The question was at which strain along [001] under uniaxial stress PtMo (Pmma) would have a minimum optical phonon frequency of 84.3 cm⁻¹, to within 0.4 cm⁻¹. Calculations with MEAM in LAMMPS were used to answer it. Because runs were possible at -1, -0.5, 0, +0.5 and +1 % only, the search was restricted to this set of settings.

The search began at 0 %, with a result of 79.9 cm⁻¹. The value was below the target. Since one run could not show the direction, a second run was made at +0.5 %, which gave 77.6 cm⁻¹. A linear estimate from the last two runs put the target at about -0.96 %. The closest setting available was -1 %, and the run there gave 84.1 cm⁻¹. As this was close enough to 84.3 cm⁻¹, the search was finished.